We want the thickness of a film with (10-10) faces at which Si2GeC (P6_3mc) has a surface energy of 0.606 J/m², give or take 0.010 J/m², and find it with SevenNet-0 in SevenNet. Any answer must be taken from the settings that can actually be run, which are 5.9, 8.8, 11.8 and 14.7 Å.

We start at 8.8 Å, which gives 0.454 J/m². That falls short of the target. To find out which way to go, we add a run at 11.8 Å, and it gives 0.403 J/m².

The last step went the wrong way, so the next run is at 5.9 Å, on the other side. It gives 0.602 J/m². The result lies within the tolerance, which ends the search after three runs.